Among 14 crystals that contain indium, the search is for a crystal with a formation energy of -1.02 eV/atom, within 0.05 eV/atom, and the candidates are taken one by one and calculated with PBE using SIESTA. Earlier calculations have already provided the volume per atom for every candidate, and these values are collected below.

| candidate | volume per atom (Å³) |
|---|---|
| Sc2Al2InN5 (R-3m) | 10.7 |
| ScAl2InN4 (I-4m2) | 10.6 |
| YScIn2N4 (Pmmm) | 13.3 |
| In2B5P7 (R3m) | 15.5 |
| Li2MgIn (Heusler) | 19.1 |
| AlIn (CsCl type) | 22.7 |
| Sr2TaInN4 (C2/m) | 14.6 |
| Ba3SrIn4O10 (P1) | 17.4 |
| In4As3P (Pmm2) | 29.1 |
| Sr2InSbN4 (C2/m) | 15.2 |
| In2CuAg5 (Pmm2) | 18.2 |
| La2InNi2 (P4/mbm) | 22.6 |
| In2HgSe4 (I-4) | 29.8 |
| GaIn3Sb4 (R3m) | 35.2 |

The choice of candidates is guided by earlier results for crystals that contain indium, in which the formation energy is mostly higher where the volume per atom is larger.

The first crystal calculated is In2HgSe4, which gives -0.56 eV/atom. Because the value exceeds the target, AlIn is tried next, since its volume per atom of 22.7 Å³ is smaller. It returns 0.20 eV/atom. The outcome for AlIn goes against the rule of thumb, since it lies further from the target, and so the volume per atom cannot be all that matters. The search carries on. Because the value exceeds the target, ScAl2InN4 is tried next, since its volume per atom of 10.6 Å³ is smaller. It returns -1.03 eV/atom. The search therefore ends with this crystal, which matches the target of -1.02 eV/atom after three runs.